Identifying a crystal with a prescribed minimum direct gap among crystals of space group R3

Among 11 crystals of space group R3, one with a minimum direct gap of 1.1 eV within 0.2 eV is sought. Candidates are calculated one after the other with mBJ using VASP. Prior to these calculations, the crystal structures were relaxed with PBE. Each candidate is listed below together with its mean atomic mass, which is already known.

\begin{tabular}{lr}
\hline
candidate & mean atomic mass (u) \\
\hline
LuAl2GaO6 & 39.47 \\
Mg2HfGeO6 & 39.57 \\
Li2HfWSe6 & 85.00 \\
GaIn2BiO6 & 60.43 \\
HfCd2SnO6 & 61.80 \\
GaIn2BiS6 & 70.07 \\
GaIn2BiSe6 & 98.22 \\
MgSi2GeO6 & 24.91 \\
Ca2TiGeO6 & 29.66 \\
Al3GaSe6 & 62.45 \\
NaLiNb2O6 & 31.17 \\
\hline
\end{tabular}

For crystals of space group R3, previous results suggest that the mean atomic mass and the minimum direct gap tend to move in opposite directions: those with a higher mean atomic mass mostly have a smaller minimum direct gap. This serves as a guide in the present search.

Starting with GaIn2BiO6, the calculated minimum direct gap is 3.4 eV. To lower the result, a candidate with a higher mean atomic mass is selected, namely Li2HfWSe6 (85.00 u). It yields 0.6 eV. The result is below the target, which points to a crystal with a lower mean atomic mass. For GaIn2BiS6, with a mean atomic mass of 70.07 u, the value obtained is 2.2 eV. After three runs, the search ends without a match. The results so far, read together with the rule that guided the search, place the wanted crystal at a mean atomic mass between 70.07 u and 85.00 u. However, none of the remaining candidates falls within this interval. The closest result was that of Li2HfWSe6, at 0.6 eV, against a target of 1.1 eV.